We go through 11 crystals of space group P3m1 one at a time, computing the maximum zone-centre phonon frequency without LO shift with PBEsol in GPAW, until one lands within 20.0 cm⁻¹ of 666.5 cm⁻¹. Earlier calculations give the bulk modulus for each candidate, listed in the table below.

| candidate | bulk modulus (GPa) |
|---|---|
| Al3CuAg | 101 |
| AlGa2As3 | 72 |
| YAlO3 | 101 |
| B3BiSbAs | 105 |
| Mg2HgTe2S | 42 |
| Si2SnC3 | 185 |
| Mg3Te2Se | 39 |
| MgZn2CdS4 | 67 |
| Ag2PbAsI | 41 |
| Zn4Hg2Te3Se3 | 52 |
| Al3As2P | 77 |

Among crystals of space group P3m1, a higher bulk modulus mostly goes with a higher maximum zone-centre phonon frequency without LO shift, according to earlier results. The search uses this to pick candidates. First candidate: Si2SnC3. Its maximum zone-centre phonon frequency without LO shift comes out at 866.3 cm⁻¹. The result lies above the target. Next is Al3CuAg, whose bulk modulus is lower (101 GPa), and it yields 336.3 cm⁻¹. We need a higher value and turn to B3BiSbAs, with a higher bulk modulus of 105 GPa. It returns 663.6 cm⁻¹. That matches 666.5 cm⁻¹, and the search ends with this crystal after three runs.